**Strain along [010] under uniaxial stress needed for a chosen maximum atomic spin moment in FeNiB2 (Amm2)**

The maximum atomic spin moment of FeNiB2 (Amm2) should come to 1.13 μB, within 0.01 μB. I search over the strain along [010] under uniaxial stress, with PBE in CP2K 2026.2. I relaxed all crystal structures with LDA before these calculations. I can only run the calculation at -2.4, -1.2, 0, +1.2 and +2.4 %.

At 0 % the result is 1.08 μB.

The value is too low, and one run gives no direction. Second run at +1.2 %: 1.13 μB. That is within the tolerance, so I stop here.